This search looks for the pressure at which the mean nearest-neighbour distance of LiI (rock salt) comes to 2.939 Å, within 0.005 Å, using r2SCAN+D3(BJ) in GPAW. For this question, the workflow performs runs at 0, 1, 2 and 3 GPa and at no intermediate setting.

A first run at 0 GPa returns 2.981 Å. The current result is too high, and pressure usually brings the atoms closer together. The next run therefore uses 2 GPa and yields 2.909 Å. A straight line through the last two runs reaches the target at about 1.2 GPa. The nearest available setting is 1 GPa, which gives 2.942 Å. That is within the tolerance, which ends the search after three runs.